**Tuning the volume per atom of Si3N4 (P31c) through the biaxial strain in the (0001) plane**

In this exercise we ask at which biaxial strain in the (0001) plane the volume per atom of Si3N4 (P31c) reaches 10.66 Å³, within 0.02 Å³. We answer the question with LDA calculations in SIESTA 5.4.2. You are limited to the settings 0, +1, +2 and +3 %, and no runs can be made at values in between.

As a starting point we take +3 %, and the result is 10.81 Å³. Our current result is too high, and we know that stretching a crystal usually gives it more volume. This tells us which side of the range to search, and the next run, with +2 %, gives 10.66 Å³. This result is within the tolerance, which completes the search.